We sought, among 10 crystals that contain hafnium, a crystal with a band gap of 0.723 eV to within 0.030 eV. Candidates were calculated one after another with optB88-vdW using VASP 6.6.1. Structural relaxation had been carried out beforehand using PBE+D3(BJ).

The following table gives the known mean atomic mass of each candidate.

```
candidate,structure,mean atomic mass (u)
HfTe5,Cmcm,136.1
HfPt3Se7S,Pm,112.4
Zr2Hf2Te3Se5,Pm,109.8
ZrHfSeS3,Cm,74.1
HfTiO4,P-3m1,48.4
Hf2P3I3,Pm,103.8
ZrHfS4,C2/m,66.3
HfTiTe4,P-3m1,122.8
ZrHf2S6,C2/m,71.2
HfTiSe4,P-3m1,90.4
```

Among crystals that contain hafnium, a higher mean atomic mass has mostly been found together with a smaller band gap in earlier results, and the selection of candidates was guided accordingly.

The first candidate, Zr2Hf2Te3Se5, gives a band gap of 0.000 eV. With the value below the target, the search moved to ZrHfSeS3, a crystal with a lower mean atomic mass (74.1 u), which gives 0.598 eV. A straight line through the two most recent results meets the target at a mean atomic mass near 66.6 u. The nearest remaining candidate, ZrHfS4 with 66.3 u, gives 0.730 eV. The result lies within the tolerance, and this crystal is therefore the one sought.